### Determination of the strain along [11-20] under uniaxial stress at which AlBPN (P3m1) attains a specified transverse strain

For AlBPN (P3m1), the strain along [11-20] under uniaxial stress is to be found at which the transverse strain equals -0.07 % within 0.02 %. Runs are made with PBEsol in VASP. Calculations are available only at the settings -1, -0.5, +0.5 and +1 %.

A first calculation is made at -0.5 %, with the result 0.08 %. So far the value is too high. It is known that a crystal that is stretched in one direction usually shrinks across it, and the search is therefore moved to +0.5 %, where -0.08 % results. Agreement with the target within the tolerance is reached, and the search is closed, two runs having been made. Interpolating between the runs, a value of exactly -0.07 % is expected at about +0.438 %.